To find a crystal among 11 crystals of space group R3m that contain nitrogen whose elastic constant C12 is 113.42 GPa, within 2.00 GPa, we run PET-OMAD-S+D3(BJ) calculations in UPET for one candidate at a time. For each candidate the formation energy is already known from earlier calculations. These values are collected below.

| candidate | formation energy (eV/atom) |
|---|---|
| Sc2AlGa2N5 | −1.2689 |
| Ga6InN7 | −0.5546 |
| Y2Sc2AlN5 | −1.8770 |
| Zn2NCl | −0.3429 |
| Al4B3As6N | −0.0938 |
| Al2GaIn2N5 | −0.6852 |
| Y2ScGaN4 | −1.5611 |
| Y2Al2In3N7 | −0.8334 |
| Y2Al2Ga3N7 | −0.9714 |
| YAl2InN4 | −1.0416 |
| YInB2N4 | 0.1582 |

In earlier results for crystals of space group R3m that contain nitrogen, the formation energy and the elastic constant C12 mostly move in opposite directions, those with a higher formation energy having a lower elastic constant C12. We follow this trend in choosing.

A first calculation for YInB2N4 yields an elastic constant C12 of 80.68 GPa. Being below the target, this points to a lower formation energy, so we try Ga6InN7 at −0.5546 eV/atom. It yields 113.92 GPa. This is the crystal we wanted, and the search ended after two runs.